The target was a maximum zone-centre phonon frequency without LO shift of 257 cm⁻¹, within 20 cm⁻¹, among 10 crystals that contain cadmium. Calculations used PBEsol in VASP, one candidate at a time.

For reference, the candidates' volumes per atom from earlier calculations were as follows.

```
candidate    structure  volume per atom (Å³)
K2CdSe2O6         R-3m                16.143
Be4CdSe5         I-4m2                18.863
MgCdSe2            R3m                27.174
SrCd2P2          P-3m1                23.179
ZnCd3HgSe5          Cm                27.107
ZnIn4CdO8        F-43m                13.359
CdAg3       Cu3Au type                17.340
MgCd5Te6          P3m1                34.107
NaCdCuTe2        P-4m2                27.588
Cd3HgTe4          P3m1                34.333
```

Earlier data on crystals that contain cadmium linked a larger volume per atom with a lower maximum zone-centre phonon frequency without LO shift in most cases. This relation, limited to crystals that contain cadmium, directed the search.

The first candidate was ZnCd3HgSe5, with a calculated maximum zone-centre phonon frequency without LO shift of 209 cm⁻¹. Since the value fell short of the target, SrCd2P2 was chosen for its smaller volume per atom of 23.179 Å³. Its result was 257 cm⁻¹. The match was found here, after two runs.